We seek the biaxial strain in the (0001) plane for which the calculated density of LiNbO2 (P6_3/mmc) equals 5.83 g/cm³ within 0.01 g/cm³. All runs use PBEsol in VASP. Runs can be carried out at -1.5, -0.75, 0, +0.75 and +1.5 %, and at no other setting.

The search starts at −0.75 %. The result there is 5.89 g/cm³. So far the value is too high. It is known that stretching a crystal usually lowers its density. The search therefore moves to 0 %, with the result 5.82 g/cm³. This is within the tolerance, so the search ends.